The target is a lattice parameter a of 3.63 Å for PtSnS4 (single layer), within 0.01 Å, and the setting to find is the share of S replaced by Se. The runs used PBE in GPAW 26.7.0. The available settings for runs are 0, 37.5, 62.5, 75 and 100 %, and no others.

Run one, at 100 %: 3.81 Å. With the first run at the limit of the range giving a value that was too high, every remaining setting lies on one side of it. Next in line was 62.5 %, which gave 3.74 Å. A linear estimate through the last two runs gives about 4 %. 0 % is the nearest setting there, with 3.64 Å. This lies within the tolerance of the target, which ends the search.